At which strain along the line at right angles to a shortest lattice vector under uniaxial stress does the film height of GeSb2Te3Se (single layer) come to 10.710 Å, within 0.006 Å? Calculations with PBEsol in Quantum ESPRESSO are used to answer this. The available settings were limited to 0, +1.2, +2.4 and +3.6 %.

The search begins at 0 %, with a result of 10.837 Å. A value above the target came from the very first run, which used an extreme setting. Only the settings on the opposite side are left, and +1.2 % is tried next, giving 10.792 Å. A straight line through the last two runs reaches the target at about +3.4 %. The nearest available setting is +3.6 %, which gives 10.707 Å. This is within the tolerance, and the search ends after three runs.